At which strain along [0001] under uniaxial stress does the effective hole mass of Mo2Se3S (P3m1) come to 1.25 mₑ, within 0.02 mₑ? Calculations with PBE+D3(BJ) in GPAW answer this. Runs are available only at the following settings: 0, +1.2, +2.4 and +3.6 %.

The first run, at 0 %, gives 1.13 mₑ. Result of the first run, made at an extreme setting: too low. This leaves settings on one side only. +2.4 % is run next and gives 1.40 mₑ. Drawing a straight line through the last two points puts the target near +1.1 %. The run at +1.2 %, the closest available setting, gives 1.26 mₑ. The result meets the target of 1.25 mₑ within tolerance. The search ends after three runs.